## Finding the share of Sb replaced by Bi that gives V3Sb2 (R-3m) a chosen density of states near the Fermi level

At which share of Sb replaced by Bi does the density of states near the Fermi level of V3Sb2 (R-3m) reach 0.931 states/eV per atom, within 0.004 states/eV per atom? Calculations with rev-vdW-DF2 in VASP answer this. These calculations start from structures that had been relaxed with r2SCAN, not with the method used for the values themselves. Calculations are available only at the following settings: 0, 25, 50, 75 and 100 %.

We start at 25 % and obtain 0.867 states/eV per atom. This lies below the target. To learn which way the value moves, we add a run at 50 %, and it gives 0.920 states/eV per atom. We are closer now, though not yet there, so we go on in the same direction to 75 %. This gives 0.930 states/eV per atom. With this, the target of 0.931 states/eV per atom is met within the tolerance, and the search is complete.

The following table gathers every run from this section, in the order in which it was performed.

| share replaced (%) | DOS within 0.4 eV of the Fermi level (states/eV per atom) |
|---|---|
| 25 | 0.867 |
| 50 | 0.920 |
| 75 | 0.930 |